At what biaxial strain in the (0001) plane does AlPO4 (P3_121) arrive at a minimum direct gap of 5.703 eV, give or take 0.006 eV? The search below answers this with PBEsol calculations in VASP 6.6.1. Runs are available at -1.6, -0.8, 0, +0.8 and +1.6 % and at no other settings.

A first calculation at +1.6 % yields 5.677 eV.

Since the opening run was already at an extreme setting and fell short, the search could only move in one direction from there. It turned next to 0 %, which yields 5.737 eV.

A straight line through the last two runs reaches the target at about +0.91 %. The nearest available setting is +0.8 %, which gives 5.705 eV.

This result is close enough to the target of 5.703 eV, and the search stops.

Here is the full set of runs, in the order in which they were performed.

| strain (%) | minimum direct gap (eV) |
|---|---|
| 1.6 | 5.677 |
| 0 | 5.737 |
| 0.8 | 5.705 |